**Search among crystals of three elements for a given minimum direct gap**

Which of the 12 crystals of three elements reaches a minimum direct gap of 3.6 eV, within 0.1 eV? To answer this, vdW-DF-C09 calculations in SIESTA are run for one candidate at a time. Structures used here come from an earlier relaxation with PBE.

The following table gives the mean atomic mass of each candidate, which is already known.

| candidate | structure | mean atomic mass (u) |
|---|---|---|
| LaLuO3 | I4/mcm | 72.38 |
| Si3SnO8 | R3m | 27.58 |
| ZrHf3S8 | P-4m2 | 73.60 |
| ZnSiO3 | Ibam | 28.29 |
| Al2Ga3As5 | R3m | 63.77 |
| YInN2 | P4/nmm | 57.94 |
| LuYO3 | I4/mcm | 62.37 |
| ZrSi3O8 | R3m | 25.29 |
| ZrHfO4 | I-4m2 | 55.62 |
| Hf3TiS8 | P-4m2 | 69.98 |
| Rb2PtF6 | P-3m1 | 53.33 |
| ZrTiO4 | P2/c | 33.85 |

Guiding the choice is a trend seen in earlier results for crystals of three elements, where a higher mean atomic mass mostly goes with a smaller minimum direct gap.

1. Starting with ZrHf3S8, the calculation gives 0.6 eV.
2. The value lies below the target, so the search turns to a lower mean atomic mass and takes ZrTiO4, at 33.85 u. This gives 2.8 eV.
3. Since the result is below the target, the next candidate has a lower mean atomic mass. The choice is ZrSi3O8 (25.29 u), which gives 4.6 eV.
4. Drawing a straight line through the two latest results gives a mean atomic mass of about 30.05 u. Among the remaining crystals, ZnSiO3 (28.29 u) is nearest, with a result of 3.5 eV.

Thus the crystal being looked for is found after four runs.